InSbTe3 (Immm): solving for the pressure that yields a given mean nearest-neighbour distance

The question here is at which pressure the mean nearest-neighbour distance of InSbTe3 (Immm) reaches 3.0111 Å, within 0.0050 Å. We answer it with MACE-MPA-0 calculations in MACE 0.3.16. The set of settings that can be run is fixed to 0, 2, 4 and 6 GPa.

Our first setting is 4 GPa, which gives 3.0344 Å. The current result is too high. It is known that pressure usually brings the atoms closer together, so the search continues with 6 GPa. This gives 3.0078 Å. The result falls within the tolerance, which completes the search.